## Which biaxial strain in the (010) plane gives Si5GeN8 (Pm) the wanted volume per atom

Runs with PET-OMat-S+D3(BJ) in UPET determine at which biaxial strain in the (010) plane the volume per atom of Si5GeN8 (Pm) equals 10.5 Å³, within 0.1 Å³. Only the settings -1.2, 0, +1.2 and +2.4 % are available for runs.

At 0 %, the first calculation yields 10.8 Å³.

The value so far is too high. Since stretching a crystal usually gives it more volume, the search moves to -1.2 %, which gives 10.6 Å³. This lies within the tolerance of the target, so the search ends here.